The aim of this search is the biaxial strain in the (0001) plane that brings the density of ZrReTeS3 (P3m1) to 6.423 g/cm³ within 0.020 g/cm³. All runs use PBE+D3(BJ) in VASP. Runs are possible only at -1.2, 0, +1.2 and +2.4 %, so the answer has to come from these settings.

At +1.2 % I get 6.542 g/cm³.

The value so far was too high. Since stretching a crystal usually lowers its density, I moved to +2.4 %, on the side this points to, and obtained 6.426 g/cm³. That is close enough to the target of 6.423 g/cm³, and the search ends here.